# A crystal with a given band gap among crystals of four elements

Task: find which of 9 crystals of four elements has a band gap of 2.3 eV within 0.1 eV, calculating the band gap with RPBE in Quantum ESPRESSO for one candidate at a time. Each structure was first relaxed with r2SCAN. Each candidate's mean atomic mass is known beforehand and given below.

| candidate | structure | mean atomic mass (u) |
|---|---|---|
| Y2PTe2S | P-3m1 | 82.7 |
| LaTiNO2 | Pmma | 46.6 |
| LaGeNO2 | Pmma | 51.5 |
| HfTi2TaSi4 | Pmmm | 70.9 |
| HfPtP2Cl2 | P2/m | 84.4 |
| ZrHfTi2O8 | C222 | 41.1 |
| Ba2TiSnO6 | P4/mmm | 53.7 |
| ScAlSi2O7 | C2 | 21.8 |
| Y4AsClO4 | P2/m | 53.0 |

Guide: for crystals of four elements, earlier results show a smaller band gap mostly where the mean atomic mass is higher.

The first run, for Y4AsClO4, gives 1.1 eV. Too low, hence ZrHfTi2O8, with mean atomic mass 41.1 u, which is lower. It gives 2.3 eV. This matches 2.3 eV within the tolerance, so this crystal is the one looked for.